## CdSiP2 (chalcopyrite): adjusting pressure to obtain a required band gap

This brief records a search for the pressure that brings the band gap of CdSiP2 (chalcopyrite) to 0.87 eV, to within 0.08 eV, using r2SCAN as implemented in the unnamed plane-wave code. The runs were restricted to -2, -1, 0, 0.9, 2.1, 4.5, 9, 15, 22.5 and 30 GPa, and no other settings can be evaluated.

The run at 0 GPa returns 1.60 eV. The value exceeds the target, and one run alone does not indicate the direction of change. A second run at -2 GPa yields 1.66 eV. A straight line through the last two runs reaches the target at about 24.33 GPa. The nearest available setting, 22.5 GPa, gives 0.92 eV. This lies within the tolerance, and the search ends here.